The biaxial strain in the (110) plane at which KLiSe (P4/nmm) reaches a target band gap

Using mBJ in VASP 6.6.1, we look for the biaxial strain in the (110) plane at which the band gap of KLiSe (P4/nmm) comes to 4.56 eV, with a tolerance of 0.01 eV. We first relax all structures with PBEsol and then carry out the calculations on them. For this question, the available settings are -0.75, 0, +0.75 and +1.5 %, and we cannot compute any values in between.

The search starts at 0 %, where the result is 4.52 eV.

We are below the target but cannot yet tell which way to go, so we run at -0.75 % as well. This gives 4.56 eV. The result falls within the tolerance, so no further run is needed.